Our task is to find the biaxial strain in the (0001) plane at which CdCl2 (R-3m) has a band gap of 3.34 eV, within 0.01 eV. We shall do this by running PBE+D3(BJ) calculations in VASP. Only the following settings are available for the runs: -1, 0, +1 and +2 %.

Our first calculation is at 0 %. The result is 3.43 eV.

The value is too high, but with only one run we do not yet know which direction to take. A second run at +1 % gives 3.35 eV.

This lies within the tolerance, so the search is finished after two runs.